### Band gap of AlInS3 (Cm) as a function of strain along [010] under uniaxial stress

The aim is to find the strain along [010] under uniaxial stress at which AlInS3 (Cm) has a band gap of 0.643 eV to within 0.008 eV. Each run is a revPBE+D3(BJ) calculation in CP2K. Calculations are available only at -3, -2, -1 and 0 %.

We start at 0 % and obtain 0.790 eV. Too high a value from the first run, made at the outermost setting, leaves one side to search. Running -2 % next yields 0.743 eV. The last step helped but fell short. The run at -3 %, further along, gives 0.640 eV. This meets the target within the tolerance, which ends the search.